Which of these 11 crystals that contain titanium reaches a Young's modulus of 194.17 GPa, to within 10.00 GPa? To find out, we run PET-OMat-S calculations in UPET 0.3.1, one crystal after another. From earlier calculations, the formation energy of every candidate is already known:

\begin{tabular}{lrr}
\hline
candidate & structure & formation energy (eV/atom) \\
\hline
ZrHfTiCN2 & Amm2 & -1.5096 \\
TiPt2Mo5 & P-4m2 & -0.2413 \\
TiAlCoMo & F-43m & -0.0169 \\
HfTi4C2N3 & R3m & -1.4317 \\
Ti4Al4NiCu3 & Pm & -0.3548 \\
Ti3CrCN3 & Pm & -1.0189 \\
TiAl2GaAs4 & P-4m2 & -0.3475 \\
Ti4AlGeC2 & P-6m2 & -0.7870 \\
Ti2AlNi2Sb & R3m & -0.5720 \\
Ti2AlN & P6\_3/mmc & -1.2030 \\
TiTaAl9W & Fmm2 & -0.2974 \\
\hline
\end{tabular}

For crystals that contain titanium, earlier calculations suggest that as formation energy rises, Young's modulus tends to fall. The choice of the next candidate follows this trend.

1. Our first calculation is for Ti2AlN, with a result of 259.21 GPa.
2. That is too high, so we move to a crystal with a higher formation energy: Ti3CrCN3, at -1.0189 eV/atom. It gives 415.78 GPa.
3. With Ti3CrCN3, the result moved away from the target. The formation energy is a useful guide here, but not a complete one. We need to come down, so we try TiAlCoMo, whose formation energy of -0.0169 eV/atom is higher. The calculation gives 98.71 GPa.
4. The last two results, joined by a straight line, point to a formation energy near -0.3186 eV/atom. Running TiTaAl9W, whose formation energy of -0.2974 eV/atom is the nearest among those left, gives 216.15 GPa.
5. Going by a straight line through the last two points, the target should sit at a formation energy of about -0.2449 eV/atom. The best match still available is TiPt2Mo5, with -0.2413 eV/atom. Its result is 195.23 GPa.

The calculation for TiPt2Mo5 gives 195.23 GPa, so the target is met. In all, five runs were needed.